**Finding the biaxial strain in the (111) plane that gives LaNbAlPbO6 (F-43m) its desired density**

Calculations with PBE, performed in the unnamed code, are used to locate the biaxial strain in the (111) plane at which LaNbAlPbO6 (F-43m) has a density of 7.423 g/cm³, within 0.010 g/cm³. Within this study, a crystal can be computed at -1, 0, +1 and +2 % only.

An initial run is made at 0 %, and it gives 7.560 g/cm³. It is well established that stretching a crystal usually lowers its density. As the current result was too high, the setting +2 % was the sensible next choice, and it returned 7.425 g/cm³. The value is acceptably close to 7.423 g/cm³, and no further runs are required.